## Identifying crystals of space group P31m that contain selenium with a target lattice parameter a

Which of 13 crystals of space group P31m that contain selenium has a lattice parameter a of 6.861 Å, within 0.030 Å? To answer this, the lattice parameter a is calculated candidate by candidate at the PBE+D3(BJ) level using GPAW. The candidates and their known values of the mean atomic mass are given in the following table.

| candidate | mean atomic mass (u) |
|---|---|
| AlGa9In2Se3S9 | 59 |
| Al4Te2SeS | 59 |
| Ga6In6TeSe9S2 | 84 |
| Al2Ga9InSe3S9 | 55 |
| Al2GaIn9Te3Se9 | 94 |
| AlGa2In9Te3Se9 | 96 |
| AlGa2In9Se12 | 89 |
| Al2GaIn9Se12 | 88 |
| Hf3SeS5 | 86 |
| AlGa9In2Se12 | 76 |
| Hf3Te2SeS3 | 107 |
| Al2Ga9InSe12 | 73 |
| Ga12TeSe6S5 | 67 |

Previous results for crystals of space group P31m that contain selenium reveal a positive correlation: those with a higher mean atomic mass mostly exhibit a larger lattice parameter a. This informs the order of evaluation. For the first candidate, Ga12TeSe6S5, the calculated lattice parameter a is 6.462 Å. As this falls short of the target, a crystal with a higher mean atomic mass is chosen next: Al2GaIn9Te3Se9, with 94 u, which gives 6.967 Å. From a linear estimate through the last two points, the target should lie at a mean atomic mass of approximately 88 u. We therefore calculate Al2GaIn9Se12 (88 u), the nearest remaining candidate, obtaining 6.835 Å. The result agrees with 6.861 Å within the tolerance, so this crystal is the one sought.